**Search over biaxial strain in the (11-20) plane for a specified volume per atom of MgTi2GeO6 (R3)**

This entry records a search for the biaxial strain in the (11-20) plane at which MgTi2GeO6 (R3) has a volume per atom of 10.73 Å³, to within 0.04 Å³. All runs use PBEsol in VASP. Only the settings -3, -1.5, 0, +1.5 and +3 % were available for the calculations.

A first calculation was made at +1.5 %. It gave 11.05 Å³.
The present result is too high, and because stretching a crystal usually gives it more volume, the appropriate side of the range is clear. The next run, at 0 %, returned 10.87 Å³.
The last two results, joined by a straight line, indicate roughly -1.2 %. At -1.5 %, the closest setting, the result was 10.71 Å³.
This meets the target of 10.73 Å³: at -1.5 %, the result is 10.71 Å³. The search took three runs.